This search asks which of 15 crystals of space group P-4m2 reaches a band gap of 1.48 eV, with a tolerance of 0.09 eV. The calculations use LDA in SIESTA 5.4.2 and treat the candidates one by one. Before these calculations, the crystal structures had already been relaxed with a different method, r2SCAN.

The following table lists the candidates together with their mean atomic mass, which is already known.

```
candidate      mean atomic mass (u)
TiGeO4                        30.75
Ga3InP4                       55.99
ZrGeO4                        37.98
Ti2Al2Cu2PtIr                 83.01
ZnSnAs2                       83.48
HfGeO4                        52.52
Ti2Al2Cu2PtRh                 71.85
ScGa5N6                       39.80
Al3InP4                       39.96
Al7GaAs8                      53.62
Ti2Al2NiCu2Pt                 66.32
In3AgAs2Te2                  107.17
In2O3                         55.53
ZrHfO4                        55.62
CsTl3Sn2Cl12                  78.27
```

A helpful pattern comes from earlier results for crystals of space group P-4m2: when the mean atomic mass is higher, the band gap is mostly smaller. We use this to decide where to look.

1. To get started, we calculate In3AgAs2Te2 and obtain 0.00 eV.
2. Since the result is too low, the next candidate should have a lower mean atomic mass. Ti2Al2Cu2PtIr, at 83.01 u, gives 0.00 eV.
3. This is too low, so we next try a crystal with a lower mean atomic mass: Ga3InP4, whose mean atomic mass is 55.99 u. It gives 1.26 eV.
4. Estimate by straight line: mean atomic mass ≈ 51.27 u. Next HfGeO4 (52.52 u): 1.06 eV.
5. The rule of thumb did not work for HfGeO4, whose result lies further from the target. The mean atomic mass is evidently not the whole story, and we keep searching. Since the result is too low, the next candidate should have a lower mean atomic mass. Al3InP4, at 39.96 u, gives 1.42 eV.

So this is the crystal we were looking for, with a result close enough to 1.48 eV. The search took five runs.